To find the share of Mg replaced by Cd at which the formation energy of Mg5ZnO6 (P31m) comes to -2.430 eV/atom, give or take 0.070 eV/atom, I did a series of SevenNet-l3i5 runs in SevenNet 0.13.0. The only settings available for runs are 0, 20, 60, 80 and 100 %.

The first run, at 60 %, gives -1.614 eV/atom.

The result is too high. I made a second run at 20 % to find the direction, and it gives -2.155 eV/atom.

Still short of the target in the same direction. At 0 % the result is -2.430 eV/atom.

This lies within the tolerance, which ends the search after three runs.